Out of 9 films with (11-20) faces, which one has an electron affinity of 4.3 eV, within 0.1 eV? We calculate electron affinity one candidate at a time with BLYP in VASP 6.6.1. The atomic positions and cells were relaxed with PBE first.

Here is the band gap of each candidate, from earlier calculations:

```
candidate        crystal structure             film  band gap (eV)
CaCd2As2(11-20)              P-3m1            4.5 Å           0.98
MgSnAs2(11-20)                 R3m            8.6 Å           0.56
Pb5SeS4(11-20)                R-3m            8.6 Å           1.33
GaCuAsBr(11-20)                R3m            8.1 Å           1.30
SnPbTe2(11-20)                R-3m            9.2 Å           0.76
CdTe(11-20)               wurtzite           11.7 Å           1.36
CdPbTe2(11-20)                R-3m            9.0 Å           0.73
SiGe5(11-20)                  P3m1  8.1 Å, H-capped           1.02
MgZnO2(11-20)                 P3m1            9.9 Å           2.14
```

Earlier results for films with (11-20) faces show that those with a larger band gap mostly have a smaller electron affinity. We can use that to guide the choice.

1. Our first calculation is for GaCuAsBr(11-20), and it gives 3.7 eV.
2. This is too low. A crystal with a smaller band gap is next. This is CdPbTe2(11-20), with a band gap of 0.73 eV. It gives 3.9 eV.
3. Since the result is below the target, we pick MgSnAs2(11-20) with its smaller band gap of 0.56 eV. That gives 4.3 eV.

That's within the tolerance of the target, so we have found our crystal.